Which of 11 crystals that contain cadmium has a mean nearest-neighbour distance of 2.7207 Å, within 0.0200 Å? I calculate the mean nearest-neighbour distance with PBEsol in Quantum ESPRESSO, one candidate at a time. The table below gives the mean atomic mass of each candidate, which is known in advance.

```
candidate           mean atomic mass (u)
K2CdCl2F2 (I4/mmm)                 42.79
CdPt3 (Cu3Au type)                174.41
Cd7Pd3 (Im-3m)                    110.61
CdHg3Te4 (R3m)                    153.07
ZrCdO3 (R-3)                       50.33
MgZn8CdSe10 (Pm)                   72.47
MgCdAsI (R3m)                      84.63
BeCd2 (C2/c)                       77.94
CdCuAgSiTe4 (I-4)                 102.79
ZnCd3Te2Se2 (Pm)                  101.97
CdHgS2 (P4/mmm)                    94.28
```

Among crystals that contain cadmium, a higher mean atomic mass mostly goes with a larger mean nearest-neighbour distance, as earlier results show. This tells me which candidate to try.

First I calculate CdHg3Te4, which gives 2.8221 Å. Since the value is too high, I choose a crystal with a lower mean atomic mass, namely Cd7Pd3 at 110.61 u. Its result is 2.7285 Å. So this is the crystal the search was after, and I stop here.